Which of these 10 films with (001) faces that contain tellurium has a work function of 4.558 eV, within 0.020 eV? We calculate the work function one candidate at a time with PBE in the unnamed plane-wave code.

We already have the mean nearest-neighbour distance for all candidates from earlier calculations. Here they are.

<table>
<tr><th>candidate</th><th>crystal structure</th><th>film</th><th>mean nearest-neighbour distance (Å)</th></tr>
<tr><td>TeS2(001)</td><td>–</td><td>10 Å, S at the surface</td><td>2.5811</td></tr>
<tr><td>Zn2InTe3(001)</td><td>–</td><td>9 Å, Zn at the surface</td><td>2.8568</td></tr>
<tr><td>MnTe2(001)</td><td>–</td><td>8 Å, Mn at the surface</td><td>2.6388</td></tr>
<tr><td>InTe(001)</td><td>–</td><td>9 Å, In at the surface</td><td>3.1090</td></tr>
<tr><td>PdTe2(001)</td><td>Pa-3</td><td>10.0 Å</td><td>2.7260</td></tr>
<tr><td>Ta4InTe4Se4(001)</td><td>F-43m</td><td>16.8 Å</td><td>2.6295</td></tr>
<tr><td>Te(001)</td><td>–</td><td>10 Å, Te at the surface</td><td>3.0510</td></tr>
<tr><td>MnCr2Te6(001)</td><td>–</td><td>8 Å, Cr at the surface</td><td>2.6280</td></tr>
<tr><td>Ni3Te2(001)</td><td>P2_1/m</td><td>15.2 Å</td><td>2.5131</td></tr>
<tr><td>Cr3Te4(001)</td><td>C2/m</td><td>12.3 Å</td><td>2.6734</td></tr>
</table>

Among films with (001) faces that contain tellurium, a larger mean nearest-neighbour distance has mostly gone with a smaller work function in earlier results. That guides which candidate we try.

First up is MnTe2(001), which gives 4.892 eV. Too high. We move to a larger mean nearest-neighbour distance and take PdTe2(001), with 2.7260 Å, which gives 4.546 eV. That is close enough to 4.558 eV. This crystal is the answer, and the search took two runs.